Search over 11 films with (001) faces for an ionisation energy of 5.2 eV within 0.1 eV. Method: PBE in ABINIT, one candidate per run.

Band gap for each candidate, from earlier calculations:

| candidate | crystal structure | film | band gap (eV) |
|---|---|---|---|
| Cs2CdF4(001) | I4/mmm | 14.9 Å | 4.1 |
| ScN(001) | rock salt | 4.5 Å | 0.5 |
| Hg(001) | bcc | 9.4 Å | 0.9 |
| MgO(001) | rock salt | 4.3 Å | 3.3 |
| Si2SnO6(001) | – | 8 Å, Sn at the surface | 0.2 |
| KI(001) | rock salt | 7.2 Å | 4.0 |
| YTaO4(001) | P2_1/c | 3.8 Å | 4.0 |
| AgBr(001) | rock salt | 5.8 Å | 1.3 |
| Si(001) | diamond | 10.9 Å, H-capped | 1.2 |
| SiO2(001) | – | 8 Å, Si at the surface | 2.4 |
| HfSi2O6(001) | – | 8 Å, Hf at the surface | 1.0 |

For films with (001) faces, earlier results link a larger band gap mostly to a higher ionisation energy. The next candidate is picked accordingly.

For Si2SnO6(001), tried first, the ionisation energy comes out at 4.7 eV.

Too low. Next is Hg(001), whose band gap is larger (0.9 eV). Result: 5.1 eV.

This matches 5.2 eV within the tolerance, so this crystal is the one looked for.